At which strain along [110] under uniaxial stress does the minimum direct gap of SiO2 (I-42d) reach 6.38 eV, within 0.01 eV? Calculations with SCAN+rVV10 in VASP answer this. Runs can only be done at 0, +1, +2 and +3 %.

The first run, at 0 %, gives 6.47 eV. The result of the first run, taken at an end of the available settings, is too high. This leaves the settings on one side only. With +1 %, the calculation gives 6.42 eV. By a linear estimate from the last two runs, the target lies at about +1.8 %. The next run uses the nearest setting, +2 %, and gives 6.38 eV. That meets the target within the tolerance, so the search finishes with three runs.